# Choosing among crystals of three elements to match a set band gap

The aim is to find a crystal among 16 crystals of three elements whose band gap is 4.10 eV, accurate to 0.20 eV. Candidates are run one at a time with HSE06 in VASP. Before these calculations, all structures had been relaxed using PBEsol. The mean atomic mass of all candidates is already available, as shown in the following table.

```
candidate     structure  mean atomic mass (u)
Ca3VO4            Pm-3m                  29.4
Cs2TiF6           P-3m1                  47.5
HfMoN2           P4/mmm                  75.6
ScGaO3              R3c                  32.5
PtGe2Se3           Immm                  96.2
NdClO              Cmme                  65.2
HfTi3O8            Immm                  37.5
PbTiO3             I4/m                  60.6
TaNb4P5           P-6m2                  70.7
NbCu3O4           P-43m                  43.4
Cs2IrCl6          Fm-3m                  74.5
YAuSn      half-Heusler                 134.9
Mg2SeS           P6_3mc                  39.9
K5LiSe3           P-62m                  48.8
LiAgS      half-Heusler                  49.0
Cd4TeSe3           P3m1                 101.8
```

The choice is guided by earlier results for crystals of three elements, in which candidates with a higher mean atomic mass mostly have a smaller band gap.

The first candidate is NbCu3O4, and its band gap comes out as 1.87 eV. Too low, then, so we look for a lower mean atomic mass and pick Ca3VO4 (29.4 u). The result is 4.09 eV. This is the crystal in question, found after two runs.